### Search over strain along [0001] under uniaxial stress for a target mean nearest-neighbour distance of HgGeSb2 (R3m)

For HgGeSb2 (R3m), the strain along [0001] under uniaxial stress is sought at which the mean nearest-neighbour distance equals 2.6903 Å to within 0.0005 Å. The runs were made in VASP with PBEsol. For this question, results can be obtained at -0.8, 0, +0.8 and +1.6 % only.

A first run was made at 0 %, giving 2.6871 Å. Because stretching a crystal usually moves its atoms apart, a value that is too low indicates on which side the next setting should lie. The run is therefore made with +0.8 %. It gives 2.6902 Å. The value is accepted, since it falls within the tolerance of the target. The search ends after two runs.